Setting the density of Al4As2PN (Cm) by biaxial strain in the (001) plane

Which biaxial strain in the (001) plane gives Al4As2PN (Cm) a density of 3.282 g/cm³? A deviation of up to 0.010 g/cm³ is accepted. The density is calculated with PBEsol in VASP. Calculations can be done for -3, -1.5, 0, +1.5 and +3 % and for no other setting.

The first run, at 0 %, gives 3.395 g/cm³. The value so far is too high. Since stretching a crystal usually lowers its density, the next setting is +1.5 %. It gives 3.339 g/cm³.

By a linear estimate, the target lies at about +3.0 %. The closest available setting is +3 %, and it gives 3.287 g/cm³. The target is 3.282 g/cm³, and this result lies within the tolerance. We stop here.